At which biaxial strain in its plane does Sb4Te5Se (single layer) attain a band gap of 0.42 eV, within 0.01 eV? PBEsol calculations in FLEUR address this. All structures had previously been relaxed at the PBE level. Runs are available at 0, +0.5, +1 and +2 % and at no intermediate values.

A first calculation at 0 % returns 0.52 eV. An initial calculation at the limit of the range gave a value above the target. Only settings in one direction are therefore left, and +0.5 % follows with 0.47 eV. From a straight line through the two latest results, the target lies near +1.00 %. We use +1 %, the closest setting, and obtain 0.42 eV. Since this matches the target of 0.42 eV within the tolerance, no further runs are needed.